Which of 12 films that contain phosphorus has an electron affinity of 3.116 eV, within 0.070 eV? The electron affinity is calculated for one candidate at a time with HSE06@PBE in GPAW. All structures were taken from an earlier relaxation with LDA. Known band gaps from earlier calculations, one per candidate:

| candidate | crystal structure | film | band gap (eV) |
|---|---|---|---|
| GaAlP2(11-20) | P3m1 | 11.5 Å | 2.25 |
| Ba2PCl(11-20) | R-3m | 4.6 Å | 1.88 |
| Al2AsP(11-20) | P3m1 | 3.9 Å | 2.87 |
| GaP(10-10) | wurtzite | 6.6 Å | 2.11 |
| In3AsP2(100) | Imm2 | 8.3 Å | 1.84 |
| In3SbP2(110) | – | 12 Å, Sb at the surface | 0.91 |
| Os2P2NCl(010) | Pc | 5.6 Å | 0.70 |
| Al2Ga3P5(010) | Cm | 5.7 Å | 1.12 |
| InP(10-10) | wurtzite | 3.6 Å | 2.53 |
| BP(110) | – | 8 Å, P at the surface | 1.29 |
| Ga3As2P(10-10) | – | 10 Å, P at the surface | 1.95 |
| AlIn2As2P(010) | Cm | 6.2 Å | 1.07 |

Earlier calculations on films that contain phosphorus show band gaps and electron affinities mostly moving in opposite directions: a larger band gap tends to come with a smaller electron affinity. The search relies on this.

We begin with Al2Ga3P5(010). Its electron affinity comes out as 4.856 eV. The value is too high. Moving to a larger band gap, we take InP(10-10), whose band gap is 2.53 eV, and obtain 3.134 eV. With this result, the crystal fits the target of 3.116 eV, and no further candidates are needed. The search took two runs.